This search concerns Si3GeO8 (C2): which biaxial strain in the (001) plane gives a minimum direct gap of 4.760 eV, within 0.005 eV? Each run is a rev-vdW-DF2 calculation in CP2K. Before these calculations, the structures were relaxed with r2SCAN. Only the settings -1, 0, +1 and +2 % are available, so the search is limited to these values.

At 0 %, the first result is 4.750 eV. Since the value is too low and one run cannot tell the direction, we also run at +1 %. The result is 4.713 eV. Wrong direction. Going to the other side, at -1 %, gives 4.776 eV. Between the neighbouring settings -1 % and 0 % lies the target of 4.760 eV, and neither result is within the tolerance. The nearest is 0 %, at 4.750 eV. Linear interpolation between the two results places the target at roughly -0.4 %.